Finding the share of Re replaced by Os that gives Re (hcp) a target maximum zone-centre vibration frequency

The goal is a maximum zone-centre vibration frequency of 226 cm⁻¹, within 2 cm⁻¹, for Re (hcp), and the setting we vary is the share of Re replaced by Os. All runs use PET-OMAD-S in UPET 0.3.1. Only the settings 0, 12.5, 50, 87.5 and 100 % are available for runs, so the search is limited to these.

Starting from 12.5 %, the result is 189 cm⁻¹. Because the result is too low and the trend is not yet known, a second calculation follows at 87.5 %, with 216 cm⁻¹. The change was in the right direction but not large enough, so the next run at 100 % goes further and gives 225 cm⁻¹. That is close enough to the target of 226 cm⁻¹, and no further runs are needed.